Using MACE 0.3.16 with MACE-MPA-0, several runs were made to find the biaxial strain in the (010) plane at which ZrHfN2 (C2/m) has a density of 10.251 g/cm³, allowing a difference of 0.010 g/cm³. No settings other than 0, +0.8, +1.6 and +2.4 % can be used in the calculations.

The first run, at 0 %, gives 10.344 g/cm³. The current result is too high. From physics it is known that stretching a crystal usually lowers its density. Following this, the next run used +1.6 % and gave 10.151 g/cm³. Drawing a straight line through the last two results puts the target at about +0.77 %. The closest available setting is +0.8 %, and there the value is 10.248 g/cm³. The result is within the tolerance, so the search is complete after three runs.

To make the steps easier to follow, every run described above is listed in the table below in the order it was made.

\begin{tabular}{lr}
\hline
strain (\%) & density (g/cm³) \\
\hline
0 & 10.344 \\
1.6 & 10.151 \\
0.8 & 10.248 \\
\hline
\end{tabular}